We calculate the band gap of 9 crystals that contain antimony one by one with revPBE+D3(BJ) in Quantum ESPRESSO until one reaches 0.832 eV within 0.030 eV. Before these calculations, PBEsol relaxes all crystal structures. Below, we list the mean atomic mass of each candidate, available before the search.

| candidate | structure | mean atomic mass (u) |
|---|---|---|
| GaIn2Sb2As | Imm2 | 102.97 |
| In4SbAs2P | P3m1 | 95.23 |
| K4Sb3Br3 | Cm | 76.14 |
| Al4Sb3As | P-43m | 68.52 |
| Al3InSb3As | R3m | 79.50 |
| Al2SbP | R3m | 51.67 |
| Ga3B3Sb4As2 | Cm | 73.21 |
| RbSbF6 | R-3 | 40.15 |
| Al5In3Sb4As2P2 | Cm | 73.64 |

Among crystals that contain antimony, a higher mean atomic mass mostly goes with a smaller band gap, according to earlier results. The search uses this to pick candidates.

For Al3InSb3As, the first candidate, we get 0.602 eV. The last value lies below the target, so the next candidate needs a lower mean atomic mass. We choose K4Sb3Br3 (76.14 u), which gives 0.000 eV. K4Sb3Br3 does not follow the rule of thumb: its result moves away from the target. Other factors besides mean atomic mass play a part, and we keep searching. We are below the target and move to a lower mean atomic mass: Al4Sb3As, at 68.52 u, yields 0.841 eV. With this result the crystal matches 0.832 eV, and the search stops after three runs.